Which of 14 crystals of space group Cm has a maximum zone-centre phonon frequency without LO shift of 406.21 cm⁻¹, within 20.00 cm⁻¹? The maximum zone-centre phonon frequency without LO shift is determined for one candidate at a time with UPET using PET-OMAD-S+D3(BJ).

Earlier calculations provide the bulk modulus for every candidate, as summarised below.

```
candidate   bulk modulus (GPa)
Al3Se2S                  37.77
AlGaInAs3                66.14
WMoTe2S2                 88.89
AlGaInN3                174.00
GaInBN3                 201.94
Al5GaSb2P4               72.92
Y2ScAlN4                179.96
AlGaInSb3                51.95
Al2Ga3InN6              182.25
Si5PbC6                 195.64
AlGaInP3                 79.77
ScAl4GaN6               188.55
AlGa3InN5               186.49
Al4Te2SeS                34.04
```

Earlier results for crystals of space group Cm point to a common trend: where the bulk modulus is higher, the maximum zone-centre phonon frequency without LO shift is mostly higher as well. This relation guided the choice of candidates.

Beginning with AlGa3InN5, one obtains a maximum zone-centre phonon frequency without LO shift of 667.26 cm⁻¹.

As the result exceeds the target, the search turns to a crystal with a lower bulk modulus, namely WMoTe2S2 (88.89 GPa), and obtains 409.04 cm⁻¹.

This value matches the target of 406.21 cm⁻¹ within the tolerance, so this crystal is the one sought.